A target volume per atom among crystals of space group Cmcm

Among 12 crystals of space group Cmcm, one with a volume per atom of 17.50 Å³ is sought, within 0.70 Å³. The candidates are calculated one by one with PET-OMAD-S in UPET 0.3.1.

Each candidate has a known mean atomic mass. These values are listed here.

| candidate | mean atomic mass (u) |
|---|---|
| YSc2In2N5 | 48 |
| YScInN3 | 48 |
| BaCuO2 | 58 |
| Hf3N2O3 | 76 |
| SrRuO3 | 47 |
| MgSO4 | 20 |
| K2AgAs | 65 |
| V3GeN | 48 |
| ZrSi | 60 |
| Sn | 119 |
| AlAs | 51 |
| CaGa | 55 |

The choice of candidate relies on earlier results for crystals of space group Cmcm. In those results, the volume per atom is mostly larger where the mean atomic mass is higher. The search starts with V3GeN. The result is 11.52 Å³. This lies below the target. Next is ZrSi, whose mean atomic mass is higher, at 60 u. Its result is 17.28 Å³. The search is complete after two runs. This crystal meets the target.